# Searching point defects in crystals that contain antimony for a wanted change in volume per atom

I looked for a change in volume per atom of 0.5 %, within 0.1 %, among 13 point defects in crystals that contain antimony. Each candidate was calculated in turn, using PET-MAD-S 1.6 in UPET.

From earlier calculations, the candidates have the following distances to the site's neighbours.

```
candidate    crystal structure                      defect  mean distance to neighbours (Å)
Al2InSb3                  P3m1                    16.7% Zn                             2.62
Ti3Sb                    Pm-3n  In-doped, cell of 32 atoms                             2.92
In2SbAs                  P-4m2  Al-doped, cell of 32 atoms                             2.59
GaIn2Sb2As                P3m1  Si-doped, cell of 36 atoms                             2.51
Au5Sb                      R32  Pb-doped, cell of 24 atoms                             3.04
Ga4In2Sb5P                  Pm  Te-doped, cell of 24 atoms                             2.79
Al4BSbAs4                   Cm                    12.5% Zn                             2.44
AlIn5Sb6                  Pmm2  Si-doped, cell of 24 atoms                             2.55
NaScBi2Sb2                Amm2                      10% Pb                             3.32
AlGa2In5Sb8               Amm2  Si-doped, cell of 32 atoms                             2.65
Y2Pt2BiSb                  R3m  Te-doped, cell of 24 atoms                             2.93
Al3In3SbAs5                 Cm                    16.7% Zn                             2.48
AlB2Sb3                   Imm2  Ge-doped, cell of 30 atoms                             2.61
```

Among point defects in crystals that contain antimony, a larger distance to the site's neighbours mostly goes with a larger change in volume per atom. That guides the choice here.

The first run was for Si-doped AlIn5Sb6. It gave a change in volume per atom of −2.2 %.

That is too low, so I picked a crystal with a larger distance to the site's neighbours: Pb-doped Au5Sb, at 3.04 Å. It gave 0.7 %.

A linear estimate from the last two results points to a distance to the site's neighbours near 3.01 Å. The closest remaining candidate is Te-doped Y2Pt2BiSb (2.93 Å). The result was 0.5 %.

That matches 0.5 % within the tolerance. This is the one. It took three runs.